The formation energy of 14 crystals that contain aluminium is computed candidate by candidate at the MACE-MPA-0 level in MACE until a value of -0.79 eV/atom within 0.10 eV/atom is obtained. The volume per atom of each candidate, as known from earlier calculations, is listed in the following table.

<table>
<tr><th>candidate</th><th>structure</th><th>volume per atom (Å³)</th></tr>
<tr><td>Al2Ga2InSb5</td><td>Imm2</td><td>30.99</td></tr>
<tr><td>AlGa4InSb6</td><td>P3m1</td><td>30.79</td></tr>
<tr><td>YSc3Al2O9</td><td>P3m1</td><td>10.96</td></tr>
<tr><td>Ba2NbAlO6</td><td>Fm-3m</td><td>13.05</td></tr>
<tr><td>YAlGaN3</td><td>Imm2</td><td>11.24</td></tr>
<tr><td>LuAl5</td><td>P6/mmm</td><td>18.92</td></tr>
<tr><td>AlGaIn2Sb4</td><td>P-42m</td><td>32.84</td></tr>
<tr><td>GaAlP2</td><td>F-43m</td><td>20.83</td></tr>
<tr><td>ZnAlGaS4</td><td>I-4</td><td>21.63</td></tr>
<tr><td>AlGa2B3P3N3</td><td>P31m</td><td>12.07</td></tr>
<tr><td>Al3BSb2As2</td><td>Pmm2</td><td>23.68</td></tr>
<tr><td>Al2NiCu</td><td>P4/mmm</td><td>12.49</td></tr>
<tr><td>HfAl8Co4</td><td>I4/mmm</td><td>13.75</td></tr>
<tr><td>Al2CoNi2</td><td>I4/mmm</td><td>11.59</td></tr>
</table>

Among crystals that contain aluminium, a higher formation energy has mostly been found together with a larger volume per atom in earlier work. The selection is guided accordingly.

The search begins with GaAlP2, for which a formation energy of -0.53 eV/atom is calculated. The result lies above the target, and the next candidate is therefore LuAl5, whose volume per atom is smaller at 18.92 Å³. A value of -0.11 eV/atom is obtained. Contrary to expectation, the result for LuAl5 departs further from the target. The volume per atom thus provides only a partial guide, and the search goes on. A smaller volume per atom is sought next because the value is too high, and HfAl8Co4, with a volume per atom of 13.75 Å³, gives -0.49 eV/atom. Since this result is too high, a crystal with a smaller volume per atom is selected next: YAlGaN3, with 11.24 Å³, which gives -0.84 eV/atom. The target of -0.79 eV/atom is thus met by this crystal, and no further candidates were examined.